### Screening crystals that contain tin for a chosen effective electron mass

Of 14 crystals that contain tin, one was sought with an effective electron mass of 0.45 mₑ, within 0.03 mₑ. The effective electron mass was calculated candidate by candidate, using MS2 in VASP.

Earlier calculations had given the minimum direct gap for every candidate. These values are listed below.

| candidate | minimum direct gap (eV) |
|---|---|
| SnO2 (P6_222) | 2.408 |
| GeSnO4 (Cmmm) | 1.299 |
| TiSnO3 (Amm2) | 1.802 |
| SnO2 (rutile) | 1.393 |
| WSnO5 (Cc) | 1.681 |
| Si3GeSn2 (Imm2) | 1.065 |
| SrCaSn2O6 (P4/mmm) | 2.891 |
| Cs2SnSe3 (C2/m) | 2.317 |
| BaSn2PbO6 (P4/mmm) | 2.419 |
| SnC (zinc blende) | 0.707 |
| Tl2SnCl6 (Fm-3m) | 3.070 |
| SiGe2SnO8 (C2/m) | 2.188 |
| Ge3SnO8 (Immm) | 1.438 |
| SnO2 (C222_1) | 2.566 |

Earlier results for crystals that contain tin showed that those with a larger minimum direct gap mostly had a larger effective electron mass. This guided the choice of candidates.

Started with Ge3SnO8, which gave 0.20 mₑ.

Result too low. Moved to a larger minimum direct gap with SiGe2SnO8 (2.188 eV): 0.25 mₑ.

Below target, so the search went to SnO2 (C222_1), whose minimum direct gap of 2.566 eV is larger. Result: 0.46 mₑ.

The value fell within the tolerance, so the search ended with this crystal.